Searching crystals of space group P4/mmm that contain iodine for a target Young's modulus

Among 12 crystals of space group P4/mmm that contain iodine, you look for a Young's modulus of 11.81 GPa, with a tolerance of 1.00 GPa. The calculations run one by one in Quantum ESPRESSO 7.5 with PBEsol. The table below lists the volume per atom of each candidate, taken from earlier calculations.

```
candidate  volume per atom (Å³)
Na2ICl                   28.162
Rb2IF                    39.460
Rb2IBr                   44.517
MgZr2IN3                 15.160
K2IBr                    38.891
Na2IBr                   29.754
RbPbI2Br                 45.875
CsRbI2                   52.381
LaSc2S4I                 29.724
K2ICl                    37.209
KNaI2                    38.189
Li2ICl                   21.542
```

The choice follows a trend from earlier results for crystals of space group P4/mmm that contain iodine. Where the volume per atom is larger, the Young's modulus is mostly lower.

1. You start with Rb2IBr, which gives 15.36 GPa.
2. That is too high, so the next candidate has a larger volume per atom: RbPbI2Br, with 45.875 Å³. It gives 19.52 GPa.
3. With RbPbI2Br, the value moves the wrong way. The volume per atom does not tell the whole story, so you keep searching. To bring the value down, you take CsRbI2, with a larger volume per atom (52.381 Å³), and obtain 12.45 GPa.

The value is close enough to 11.81 GPa, so this crystal is the answer.